The aim is to find the biaxial strain in the (0001) plane at which WMoS4 (P-3m1) has a minimum direct gap of 1.56 eV, to within 0.02 eV. The runs use PBE+D3(BJ) in GPAW. The settings available for the runs are -3, -2, -1 and 0 %, and no others.

First setting: 0 %. Result: 1.51 eV. The value from the first run, made at the extreme setting, is too low. With only one direction left, we take -1 % next. The result is 1.63 eV. No setting meets the tolerance. The target 1.56 eV falls between -1 % and 0 %, two neighbouring settings, and the closer of the two is 0 % at 1.51 eV. Interpolating linearly between them gives about -0.4 %.